Adjustment of strain along [010] under uniaxial stress to reach a target transverse strain in Co2RhIr (Cm)

To establish the strain along [010] under uniaxial stress that gives Co2RhIr (Cm) a transverse strain of −0.51 %, within 0.05 %, a series of PBEsol calculations is run in VASP. Calculations are available only at -2, -1, +1 and +2 %.

Initially, a run is made at −1 %. It returns 0.24 %.

A crystal that is stretched in one direction usually shrinks across it, as is known. As the value so far is too high, the search continues with +2 %, which produces −0.49 %. This lies within the tolerance, and no further runs are required.